## Searching crystals of two elements for a target effective hole mass

Among 10 crystals of two elements, the question is which has an effective hole mass of 0.473 mₑ, within 0.080 mₑ. To answer it, candidates are calculated in turn with LDA (VWN) in FLEUR MaX-R8.1. Before these calculations, the structures had been relaxed with another method, r2SCAN+D3(BJ). Previous calculations provide the minimum direct gap of each candidate. They are listed in the table below.

```
candidate,minimum direct gap (eV)
HfS2 (CdI2 type),1.71
BaO (P4/nmm),3.52
PdO2 (CdI2 type),1.36
YCl3 (C2/m),4.41
PtO2 (CdI2 type),1.88
HgI2 (P4_2/nmc),0.95
GaSe (C2/m),1.28
HgCl (I4/mmm),2.91
ZrS2 (CdI2 type),1.39
HfSe2 (CdI2 type),1.32
```

To choose among the candidates, we use what earlier results for crystals of two elements show: a larger minimum direct gap mostly comes with a larger effective hole mass.

1. For ZrS2, the first candidate, the calculated effective hole mass is 0.732 mₑ.
2. Since the result lies above the target, we turn to a crystal with a smaller minimum direct gap. This is HgI2, at 0.95 eV, and it gives 0.418 mₑ.

This is close enough to 0.473 mₑ, so this crystal is the answer to the search.